At which pressure does the lattice parameter c of Li2Br3 (R-3c) reach 16.2639 Å, within 0.0300 Å? This is answered here by calculations with PBEsol in GPAW. For reference, the available settings are 0, 2, 4, 6 and 8 GPa, and no others.

Starting at 0 GPa, the calculation gives 16.5520 Å.

It is known that pressure usually shortens the lattice parameters. With the current value too high, the next setting to try is 2 GPa, which yields 16.2535 Å. With this, the target of 16.2639 Å is reached within the tolerance, and no further runs are needed.